A minimum direct gap of 5.29 eV, within 0.20 eV, is sought among 11 crystals that contain silicon. The minimum direct gap of each candidate is obtained separately from a PBE0@PBE calculation in GPAW 26.7.0. Atomic positions and cells were taken from a prior relaxation with PBE. What is known beforehand is the mean atomic mass of each candidate, as given below.

```
candidate           mean atomic mass (u)
SnSiO4 (Cmmm)                      35.13
Si5Sn (P3m1)                       43.19
SiGe3O8 (Immm)                     31.16
CdSi2SnO7 (C2)                     36.30
Si2PbC3 (Imm2)                     49.90
Zn3SiO5 (P4/nmm)                   33.80
SiO2 (P6_222)                      20.03
HfSiO4 (I4_1/a)                    45.10
ZnSiO3 (Ibam)                      28.29
SiGeSn2O8 (Cmm2)                   38.84
Na2AlInSi4O12 (C2)                 24.61
```

Among crystals that contain silicon, a higher mean atomic mass has generally gone together with a smaller minimum direct gap in earlier results, which helps to decide which candidate to try. The first candidate is Si2PbC3, with a calculated minimum direct gap of 2.18 eV. Since the result lies below the target, the next candidate should have a lower mean atomic mass. The crystal CdSi2SnO7, with 36.30 u, gives 5.32 eV. This result lies within the tolerance, and the crystal is the one sought.